Search among crystals of space group C2/m that contain nitrogen for a wanted longitudinal speed of sound

This search went through 13 crystals of space group C2/m that contain nitrogen to find one with a longitudinal speed of sound of 5.98 km/s, within 0.10 km/s, with the longitudinal speed of sound obtained for each candidate in turn from PET-OMAD-S calculations in UPET.

The mean atomic mass of each candidate was already known and is listed below.

```
candidate   mean atomic mass (u)
Sc2AlN3                       26
HfTiN2                        64
Hf3Ti4N7                      59
Hf5Nb2N7                      84
YSc4InN6                      39
Nb3CN2                        53
YScAlN3                       34
Ti4V3N7                       32
Mg3ZnW4N8                     62
Hf4TiN5                       83
HfMo3N4                       65
Zr2HfN3                       67
Zr2HfTi3N6                    49
```

Previous results for crystals of space group C2/m that contain nitrogen pointed to a lower longitudinal speed of sound in those with a higher mean atomic mass, and this served as the guide for the search.

1. The calculation for the first candidate, Nb3CN2, gave 7.51 km/s.
2. Since the value was too high, the next candidate had a higher mean atomic mass. This was Hf4TiN5, with a mean atomic mass of 83 u, and it gave 5.94 km/s.

This was the crystal we had been looking for, and the search ended there.